Problem: which of 10 sheets that contain bismuth has a band gap of 0.59 eV, within 0.05 eV? The band gap is calculated with RPBE+D3 in VASP, one candidate at a time.

For each candidate, the mean nearest-neighbour distance is already available from previous calculations:

| candidate | form | mean nearest-neighbour distance (Å) |
|---|---|---|
| Bi2Sb2Te3Se2S | single layer | 2.88 |
| BiSbTe3 | single layer | 3.08 |
| InBiTe3 | single layer | 3.04 |
| Bi2Sb2Te3SeS2 | single layer | 2.84 |
| BiSbTe2S | single layer | 3.00 |
| BiSbTeSe2 | 2 layers | 2.92 |
| AgBiCl4 | single layer | 2.76 |
| LiBiCl4 | single layer | 2.71 |
| Bi2Te3 | parallel, Te over a deeper Te | 3.12 |
| Bi2Sb2Te3Se3 | single layer | 2.93 |

The choice is guided by earlier results for sheets that contain bismuth: in these, a larger mean nearest-neighbour distance mostly comes with a smaller band gap. First candidate: Bi2Sb2Te3Se2S, with 0.73 eV. The last result is too high, so the next candidate has a larger mean nearest-neighbour distance: Bi2Sb2Te3Se3, with 2.93 Å. It gives 0.75 eV. The rule of thumb fails for Bi2Sb2Te3Se3, whose result moved away from the target. So the mean nearest-neighbour distance is not sufficient as a guide, and the search proceeds. Since the value exceeds the target, we move to a larger mean nearest-neighbour distance and take BiSbTe2S, whose mean nearest-neighbour distance is 3.00 Å. The result is 0.86 eV. Against expectation, BiSbTe2S moved the result away from the target. The mean nearest-neighbour distance alone does not determine the outcome. The search goes on. To lower the result, InBiTe3 is taken next, with a larger mean nearest-neighbour distance of 3.04 Å. It gives 0.60 eV. This crystal meets the target 0.59 eV within the tolerance, so it is the one sought. The search ends after four runs.